The goal is a minimum direct gap of 2.61 eV for GaSe (single layer), within 0.04 eV. We look for the biaxial strain in its plane that gives it. The runs use PBEsol in Quantum ESPRESSO. The catch is that runs exist for -2, -1, 0, +1 and +2 % and for nothing in between.

The search begins at 0 %, which gives 2.23 eV. This falls short. One run cannot show the direction, so we check +2 %. It gives 1.78 eV. From a straight line through the last two runs, the target sits at roughly -1.7 %. Running at -2 %, the closest option, gives 2.62 eV. That is close enough to the target. The search took three runs.